Here the pressure serves as the setting to be tuned. The goal is a basal-plane Drude plasma energy of 3.95 eV for Y (hcp), within 0.02 eV, as calculated with PBEsol in the unnamed code. Runs could be carried out at 0, 1.5, 3 and 4.5 GPa and at no other setting.

A first calculation is made at 0 GPa. It yields 3.49 eV.

The first run was made at an extreme setting. Its result was too low. This left only the settings on one side as candidates. The next choice was 3 GPa, which gave 3.79 eV.

A linear estimate puts the target at roughly 4.6 GPa. The nearest setting, 4.5 GPa, gives 3.94 eV.

This result lies within the tolerance, so the search ends here.